# Finding the strain along [0001] under uniaxial stress that gives Al4C3 (R-3m) a chosen uniaxial stress

This section asks what strain along [0001] under uniaxial stress brings the uniaxial stress of Al4C3 (R-3m) to 6.853 GPa. A tolerance of 0.700 GPa applies, and the calculations use PBEsol in VASP. Calculations are available only at -2, -1, +1 and +2 %.

A first run at -2 % gives -7.466 GPa.

The value so far is too low. It is known that more stretching needs more tensile stress. The next run therefore uses +1 %, which gives 3.537 GPa.

A straight line through the last two runs reaches the target at about +1.9 %. The nearest available setting is +2 %, which gives 6.792 GPa.

The target of 6.853 GPa is thus met within the tolerance. The search ends after three runs.